The question was at which pressure the density of Ag (P6_3/mmc) would reach 10.58 g/cm³, within 0.03 g/cm³, and we answered it with r2SCAN calculations in the unnamed plane-wave code. Only the settings 0, 2.5, 5 and 7.5 GPa are admissible for the calculations.

We opened with a run at 0 GPa. It returned 10.33 g/cm³. At this point the value was too low. We knew that pressure raises the density, so we moved to 5 GPa, which gave 10.78 g/cm³. We drew a straight line through the last two points, which hit the target near 2.8 GPa. We ran at 2.5 GPa, the closest setting we had, and got 10.56 g/cm³. That was within the tolerance, so we stopped there.

The runs we described are gathered here in the order in which we carried them out.

```
pressure (GPa)	density (g/cm³)
0	10.33
5	10.78
2.5	10.56
```